For Sr2Tl2PN (Pmmm), we search for the pressure that gives a lattice parameter c of 7.328 Å, within 0.010 Å, using PET-OMat-S as implemented in UPET. We compute this quantity only at 0, 0.5, 1 and 2 GPa.

A first calculation at 0 GPa gives 7.449 Å. So far the value is too high. The known trend that pressure usually shortens the lattice parameters points toward 0.5 GPa, and the run there produces 7.385 Å. The straight line through the two most recent points crosses the target at roughly 0.95 GPa. Running at 1 GPa, as close as the settings allow, gives 7.327 Å. This result lies within the tolerance, and the search ends.